Searching over the pressure for a wanted volume per atom of FePd (P4/mmm)

We look for the pressure at which FePd (P4/mmm) has a volume per atom of 13.708 Å³. A result within 0.040 Å³ of this counts as a match. All runs use PBE in Quantum ESPRESSO 7.5. It helps to know from the start that runs are possible only at 0, 2.5, 5, 7.5 and 10 GPa and at no setting in between.

The first run, at 5 GPa, gives 13.526 Å³.

The value so far is too low. We know that pressure lowers the volume per atom, so the next setting should lie on the side this points to. We try 2.5 GPa, which gives 13.713 Å³. That result lies within the tolerance, and we can stop here. The search took two runs.